The question is which biaxial strain in the (001) plane brings the mean nearest-neighbour distance of ScAl2GaN4 (P-42m) to 1.9285 Å within 0.0008 Å. It is answered by runs with PBEsol in VASP. The available settings are limited to -1.6, -0.8, 0, +0.8 and +1.6 %.

The first run is at 0 % and gives 1.9377 Å.

So far the value is too high. It is known that stretching a crystal usually moves its atoms apart. This points to -0.8 % as the next setting. The result is 1.9334 Å.

A linear estimate from the last two runs puts the target at about -1.71 %. The closest setting on offer is -1.6 %. It gives 1.9290 Å.

This lies within the tolerance. The search ends after three runs.

All runs are listed below in the order they were made.

```
strain (%)  mean nearest-neighbour distance (Å)
0                                        1.9377
-0.8                                     1.9334
-1.6                                     1.9290
```